Which of 13 crystals that contain molybdenum has a Fermi velocity of 5.909 ×10⁵ m/s (tolerance 0.200 ×10⁵ m/s)? Candidates are evaluated sequentially with rSCAN in VASP.

The following table lists the known mean atomic mass of each candidate.

| candidate | structure | mean atomic mass (u) |
|---|---|---|
| HfMoCN | P3m1 | 75.11 |
| ReMo3 | P4/mmm | 118.52 |
| AlMoN2 | P3m1 | 37.74 |
| MoN | WC type | 54.98 |
| TiMoN2 | P-6m2 | 42.96 |
| TiNiWMo | F-43m | 96.59 |
| W2Mo | I4/mmm | 154.54 |
| IrMo | WC type | 144.09 |
| AlNiCuMo | Pmmm | 61.29 |
| WMoSb2 | P-6m2 | 130.83 |
| IrMo | R-3m | 144.09 |
| NbMo | Cmmm | 94.43 |
| W3Mo | R-3m | 161.87 |

For crystals that contain molybdenum, a higher Fermi velocity is mostly found together with a higher mean atomic mass, according to earlier results. Candidates are chosen accordingly.

The search starts with AlNiCuMo: 2.696 ×10⁵ m/s. The value falls short of the target. WMoSb2, whose mean atomic mass is higher at 130.83 u, is calculated next. It gives 5.738 ×10⁵ m/s. With this result, the crystal matching the target of 5.909 ×10⁵ m/s is found.